The strain along [11-20] under uniaxial stress at which the volume per atom of In2AsP (R3m) equals 28.45 Å³, to within 0.02 Å³, is found by calculations in VASP with LAK. The calculations are restricted to the settings 0, +1, +2 and +3 %.

Starting at 0 % gives 28.30 Å³.
The current result is too low. It is known that stretching a crystal usually gives it more volume. The search therefore moves to +1 %, which yields 28.45 Å³.
With 28.45 Å³ at +1 %, the condition is fulfilled after two runs.